Searching crystals that contain gallium for the desired longitudinal speed of sound

This section follows a search through 10 crystals that contain gallium for a longitudinal speed of sound of 4.69 km/s, with a tolerance of 0.08 km/s, where each candidate was calculated in turn with PET-OMat-S in UPET.

Known values of the mean atomic mass for all candidates are collected in the following table.

```
candidate,structure,mean atomic mass (u)
MnGa2O4,spinel,37
Ga3InAsN3,Cm,55
GaIn2AsN2,P3m1,67
BaZrGa2O6,P4/mmm,46
GaB3Sb2AsP,Pm,56
AlGa3In2P6,Pm,54
Ga5BAs6,P3m1,67
Mg4GaInAg2S8,Amm2,47
GaAgHg2Se2S2,Fmm2,100
ScAl2GaN4,P4/mmm,28
```

The choice of candidates was guided by a trend seen earlier for crystals that contain gallium: where the mean atomic mass is higher, the longitudinal speed of sound is mostly lower. Mg4GaInAg2S8 is taken first, and its longitudinal speed of sound comes to 4.85 km/s. To bring the value down, the search moves to a higher mean atomic mass and takes Ga3InAsN3 (55 u), which gives 5.42 km/s. The result for Ga3InAsN3 moved away from the target, against the rule of thumb, so the mean atomic mass is evidently not all that counts. The search goes on. Since the result lies above the target, the next candidate has a higher mean atomic mass. It is GaIn2AsN2, at 67 u, and it gives 4.67 km/s. This is the crystal the search was looking for, so no further candidates were examined.